**Tuning the mean nearest-neighbour distance of AlBN2 (P3m1) by thickness of a film with (11-20) faces**

We want the thickness of a film with (11-20) faces at which AlBN2 (P3m1) has a mean nearest-neighbour distance of 1.5991 Å, to within 0.0020 Å. To find it we run PBEsol in VASP 6.6.1 at several settings. Calculations can be done at 5.7, 7.1, 8.6 and 10 Å, and at no other setting.

A first calculation at 5.7 Å yields 1.5468 Å. Because the first run already used an extreme setting and its value was too low, the search can only move in one direction. We tried 8.6 Å next, which gives 1.5927 Å. Right direction, too small a step. So we continue to 10 Å and get 1.5985 Å. That meets the target of 1.5991 Å within the tolerance, so no further runs are needed.

The table below collects every run mentioned so far, kept in the order it was carried out.

```
thickness (Å)  mean nearest-neighbour distance (Å)
5.7                                         1.5468
8.6                                         1.5927
10                                          1.5985
```